The task is to find which of 13 single layers has an effective electron mass of 0.33 mₑ, within 0.04 mₑ. The effective electron mass is calculated for one candidate at a time, with PBE in GPAW. The following table gives the band gap of each candidate. The values come from earlier calculations.

| candidate | band gap (eV) |
|---|---|
| Bi5SbTe9 | 0.856 |
| MgSnBr6 | 2.082 |
| SbI3 | 2.225 |
| PI3 | 2.046 |
| ScGeSbTe4 | 0.740 |
| ZrHf3Se6S2 | 0.604 |
| HfSe2 | 0.636 |
| ZnSnBr6 | 1.989 |
| Bi3Sb3Se8S | 0.628 |
| InBiTe2Se | 0.755 |
| YSnSbTe4 | 0.606 |
| In8Se5S3 | 1.532 |
| Al2GaInSe4 | 2.024 |

For single layers, earlier results link band gap and effective electron mass. A higher value of one mostly comes with a higher value of the other. The choice of candidates follows this. The search starts with ZnSnBr6. The result is 1.09 mₑ. The value is above the target. The next candidate should have a smaller band gap. ZrHf3Se6S2 has 0.604 eV, and it gives 0.34 mₑ. This is within the tolerance. This crystal is the one sought.